I ran PBEsol in Quantum ESPRESSO to find the biaxial strain in the (001) plane at which VFeSb (half-Heusler) reaches a maximum zone-centre phonon frequency without LO shift of 295.19 cm⁻¹. The tolerance was 0.80 cm⁻¹. At the moment the only settings I can compute are -2.4, -1.6, -0.8 and 0 %.

I started at -2.4 %. That gives 300.36 cm⁻¹. Since the first run already used a setting at the end of the range, there was nowhere to go but back. Its value had been too high. I moved to -1.6 %. That run gives 295.39 cm⁻¹. That is within the tolerance, so the search stops here.